Sought: the pressure that brings the lattice parameter c of GaN (wurtzite) to 5.208 Å, within 0.004 Å. Each run uses Stillinger-Weber in LAMMPS. Runs are restricted to 0, 3, 6 and 9 GPa, and the search is confined to these settings.

At 3 GPa, the first calculation gives 5.185 Å. It is known that pressure usually shortens the lattice parameters. Because the current value is too low, the next run used 0 GPa and obtained 5.210 Å. That result is within the tolerance, and the search stops after two runs. By interpolation between runs, the exact value 5.208 Å corresponds to about 0.24 GPa.